The goal is a mean nearest-neighbour distance of 1.9569 Å for LiBiO3 (R-3c), within 0.0030 Å. We vary the pressure and calculate with SevenNet-0 in SevenNet. Calculations are available only at 0, 2, 4 and 8 GPa.

Run one uses 0 GPa and gives 1.9738 Å.

So far the value is too high. The next setting is 4 GPa, chosen because pressure usually brings the atoms closer together. It gives 1.9423 Å.

A linear estimate from the last two runs gives about 2.1 GPa. We run at 2 GPa, the closest setting, and obtain 1.9574 Å.

This is within the tolerance of the target, so the search stops.

Below, the runs appear in the order in which they were carried out.

\begin{tabular}{lr}
\hline
pressure (GPa) & mean nearest-neighbour distance (Å) \\
\hline
0 & 1.9738 \\
4 & 1.9423 \\
2 & 1.9574 \\
\hline
\end{tabular}